Using PBEsol in SIESTA, candidates from 11 films with (110) faces are calculated one after the other until one has a surface energy within 0.050 J/m² of 0.498 J/m².

Previous calculations give these mean nearest-neighbour distances for the candidates.

| candidate | crystal structure | film | mean nearest-neighbour distance (Å) |
|---|---|---|---|
| KCl(110) | CsCl type | 13.2 Å | 3.20 |
| CaLiMg2(110) | P4/mmm | 10.2 Å | 3.07 |
| BaTe(110) | rock salt | 4.9 Å | 3.28 |
| ZnSe(110) | zinc blende | 12.2 Å | 2.43 |
| MgTe2(110) | Pa-3 | 7.4 Å | 2.82 |
| RbBr(110) | rock salt | 9.7 Å | 3.32 |
| GaAgSe2(110) | I-42d | 6.3 Å | 2.44 |
| YNiBi(110) | half-Heusler | 6.8 Å | 2.68 |
| CsTlICl(110) | P4mm | 10.2 Å | 3.14 |
| LiIn(110) | CsCl type | 14.2 Å | 2.94 |
| CdO(110) | rock salt | 20.3 Å | 2.32 |

Previous data on films with (110) faces link a larger mean nearest-neighbour distance to a lower surface energy in most cases, and that steers which candidate comes next.

First candidate: GaAgSe2(110), with a surface energy of 0.380 J/m².

Below target, so the next pick is CdO(110), whose mean nearest-neighbour distance, 2.32 Å, is smaller. Result: 1.599 J/m².

The two most recent results, joined by a straight line, point to a mean nearest-neighbour distance of roughly 2.43 Å. ZnSe(110), with 2.43 Å, is the nearest remaining candidate, and its calculation gave 0.496 J/m².

That matches the target within tolerance, and the search ends with this crystal.